Our task is to find, among 10 crystals that contain zinc, a crystal whose volume per atom equals 16.6 Å³ within 0.4 Å³. Calculations with PBE+D3(BJ) in SIESTA are carried out for one candidate at a time.

The mean atomic mass of each candidate is already known and is listed below.

\begin{tabular}{lr}
\hline
candidate & mean atomic mass (u) \\
\hline
ZnCdO2 (P3m1) & 52.4 \\
Zn2Al3GaO8 (R-3m) & 29.2 \\
Mg2Zn2Cd2S5O (Cm) & 48.4 \\
ZnSnO3 (R3c) & 46.4 \\
ZnCd3S4 (Cm) & 66.4 \\
ZnSnN2 (R-3m) & 53.0 \\
MgZn2O3 (I-4m2) & 33.8 \\
Zn3CdO4 (Cm) & 46.6 \\
MgZn6CdO8 (Cm) & 41.1 \\
Na2Zn2SeC (P4mm) & 44.6 \\
\hline
\end{tabular}

The choice is guided by a tendency seen in earlier results for crystals that contain zinc: a higher mean atomic mass mostly goes with a larger volume per atom.

Starting with Zn2Al3GaO8, we obtain 9.9 Å³. This is too low, so a crystal with a higher mean atomic mass is taken next: Na2Zn2SeC, with a mean atomic mass of 44.6 u. It gives 16.7 Å³. This meets the requirement, and the search is complete after two runs.